Using MACE 0.3.16 and MACE-MPA-0, a series of runs was performed on MgSe (zinc blende) to locate the share of Mg replaced by Ca at which its volume per atom equals 36.3 Å³ within 0.5 Å³. The available settings are limited to 0, 16.7, 66.7, 83.3 and 100 %.

At 83.3 %, the initial calculation yields 34.6 Å³. A second run at 16.7 % is needed to find the direction, since the value so far is too low. It returns 28.4 Å³.

Reversing direction to 100 % gives 36.5 Å³, as the previous step had led away from the target. The tolerance is satisfied with this run, which concludes the search after three runs. By interpolation between the calculated points, the value 36.3 Å³ corresponds to approximately 98.2 %.